# Determination of the biaxial strain in the (001) plane at which Ca2Sn3Pb3 (P-4m2) attains a given in-plane stress

At what biaxial strain in the (001) plane does the in-plane stress of Ca2Sn3Pb3 (P-4m2) come to 0.67 GPa? A result within 0.07 GPa is accepted, and each run is made with PET-OMAD-S in UPET 0.3.1. The settings at which a calculation may be performed are restricted to -1.5, -0.75, +0.75 and +1.5 %.

The first run, at -1.5 %, gives -0.75 GPa. The next setting is fixed by the observation that more stretching needs more tensile stress. As the present value is too low, the run is made at +0.75 %. It gives 0.37 GPa. A straight-line estimate from the last two runs gives approximately +1.35 %. The nearest possible setting, +1.5 %, is taken, and a value of 0.68 GPa results. This value is accepted, as it lies within the tolerance of the target.